The aim is to find which of 8 crystals of space group P3m1 that contain antimony has a c-axis product of resistivity and mean free path of 16.8 ×10⁻¹⁶ Ω m², to within 0.4 ×10⁻¹⁶ Ω m². The c-axis product of resistivity and mean free path is calculated for one candidate at a time with r2SCAN in the unnamed plane-wave code.

The candidates and their volume per atom, as obtained in earlier calculations, are tabulated below.

```
candidate  volume per atom (Å³)
CuPdSnSb                  19.62
AuPdSnSb                  21.78
Ga2SbAsN2                 17.22
InAu2SnSb                 24.46
AuPd2SnSb                 19.81
CuPd2Sb                   16.97
Ag2AuSb                   19.95
InAu2PdSb                 21.70
```

Among crystals of space group P3m1 that contain antimony, a larger volume per atom has mostly gone with a smaller c-axis product of resistivity and mean free path in earlier results. This trend is used to choose which candidate to try.

1. The search starts with Ga2SbAsN2, which gives 983.8 ×10⁻¹⁶ Ω m².
2. This is too high, so a crystal with a larger volume per atom comes next: InAu2SnSb, whose volume per atom is 24.46 Å³. It gives 9.6 ×10⁻¹⁶ Ω m².
3. Since the result is below the target, AuPdSnSb is chosen next for its smaller volume per atom of 21.78 Å³. Its result is 16.0 ×10⁻¹⁶ Ω m².
4. Drawing a straight line through the two latest results gives a volume per atom of about 21.45 Å³. InAu2PdSb, with 21.70 Å³, is the nearest of those remaining and gives 17.5 ×10⁻¹⁶ Ω m².

No crystal meeting the requirement was identified. The results gathered so far, together with the selection rule, indicate a volume per atom in the range 21.70 Å³ to 21.78 Å³. There is no untried candidate in that range. Of the crystals examined, InAu2PdSb came nearest, at 17.5 ×10⁻¹⁶ Ω m².